# Formation energy across crystals that contain magnesium: looking for a match to the target

Using MACE-MPA-0 in MACE 0.3.16, the formation energy was calculated for one candidate at a time, to find which of 11 crystals that contain magnesium reaches −0.6081 eV/atom, within 0.1000 eV/atom.

The volume per atom of each candidate is known from earlier calculations and listed below.

\begin{tabular}{lrr}
\hline
candidate & structure & volume per atom (Å³) \\
\hline
Mg3SnSe4 & Pm-3m & 22.94 \\
MgCu7O8 & Pm & 11.67 \\
Mg2CdP2 & P-4m2 & 19.98 \\
BaMg2O3 & Immm & 13.65 \\
TmMg3 & Cu3Au type & 24.91 \\
MgSnN2 & R3m & 14.62 \\
Mg2ZrGeO6 & R3 & 11.00 \\
Cs2Mg3SeN2 & P6/mmm & 34.14 \\
Mg3ZnO4 & Pm-3m & 9.79 \\
MgGaNi2 & Heusler & 13.07 \\
MgHfTiO5 & Amm2 & 12.65 \\
\hline
\end{tabular}

The choice is guided by earlier results for crystals that contain magnesium. In these, crystals with a larger volume per atom mostly also have a higher formation energy.

A first calculation for BaMg2O3 yields a formation energy of −2.7213 eV/atom. The value falls short, which points to a crystal with a larger volume per atom. Next is TmMg3 (24.91 Å³), giving −0.0362 eV/atom. A straight line through the last two results puts the target at a volume per atom of about 22.51 Å³. Of the crystals left, Mg3SnSe4 comes nearest (22.94 Å³), and it gives −0.9742 eV/atom. The search ends without a crystal to report. Its rule and the results so far say the volume per atom should lie between 22.94 Å³ and 24.91 Å³, yet every candidate left untried falls outside that range. The nearest result was −0.9742 eV/atom, for Mg3SnSe4. The target had been −0.6081 eV/atom, and three runs were made in total.